Screening platinum vacancies for a chosen defect formation energy

Among 13 platinum vacancies, we look for a defect formation energy of 3.7 eV within 0.1 eV. Candidates are run one after another, with rev-vdW-DF2 in VASP.

Earlier calculations provide the following values of outward shift of the neighbours for the candidates.

| candidate | crystal structure | defect | mean outward shift of neighbours (Å) |
|---|---|---|---|
| HfPtSe4 | P-3m1 | Pt vacancy, cell of 23 atoms | −0.137 |
| PdPtSe2S2 | P2_1 | Pt vacancy, cell of 23 atoms | 0.063 |
| PtTe | R-3m | Pt vacancy, cell of 27 atoms | −0.272 |
| Pt2SnSe3S3 | P3m1 | Pt vacancy (next to 6 S), cell of 35 atoms | 0.144 |
| PtSnSe3S | P3m1 | Pt vacancy, cell of 23 atoms | −0.105 |
| NiPtS2 | R3m | Pt vacancy, cell of 27 atoms | −0.201 |
| TiPtS4 | P-3m1 | Pt vacancy, cell of 23 atoms | −0.119 |
| PtSnS4 | P3m1 | Pt vacancy, cell of 23 atoms | −0.133 |
| NiPtTe2 | R3m | Pt vacancy, +1.5% biaxial strain in the (0001) plane, cell of 27 atoms | −0.545 |
| PtSeS | P3m1 | Pt vacancy (next to 6 S), cell of 35 atoms | 0.139 |
| Pt3Se4S2 | P3m1 | Pt vacancy (site 3 of 3), cell of 35 atoms | 0.090 |
| PtSnSe4 | P-3m1 | Pt vacancy, cell of 23 atoms | −0.151 |
| PtSn2Se2S4 | P-3m1 | Pt vacancy, cell of 35 atoms | −0.128 |

In platinum vacancies, a higher defect formation energy mostly goes with a larger outward shift of the neighbours, according to earlier results. This guides the search.

First candidate: the Pt vacancy in NiPtTe2, with 1.3 eV.

Since the result is too low, the next candidate has a larger outward shift of the neighbours: the Pt vacancy in TiPtS4, at −0.119 Å, giving 3.9 eV.

A straight line through the last two results puts the target at an outward shift of the neighbours of about −0.152 Å. Of the remaining crystals, the Pt vacancy in PtSnSe4 comes nearest (−0.151 Å). It gives 3.1 eV.

That falls short. A larger outward shift of the neighbours should help, so we take the Pt vacancy in PtSn2Se2S4 with −0.128 Å. It yields 3.7 eV.

This crystal is the one we were looking for.